# Determination of the biaxial strain in the (10-10) plane at which TaMoN2 (P6_3/mmc) attains a prescribed in-plane stress

This problem asks for the biaxial strain in the (10-10) plane that brings the in-plane stress of TaMoN2 (P6_3/mmc) to -5.5 GPa, within 1.0 GPa. Each run is a MACE-MPA-0 calculation in MACE. The settings for which runs can be made are limited to -1.5, -0.75, +0.75 and +1.5 %. Values between or beyond these cannot be calculated.

Starting at +1.5 %, the calculation gives 9.6 GPa. It is known that more stretching needs more tensile stress. As the value so far is too high, the next setting lies on the side this indicates, and the run at -0.75 % gives -5.2 GPa. This result is acceptable within the tolerance, which ends the search.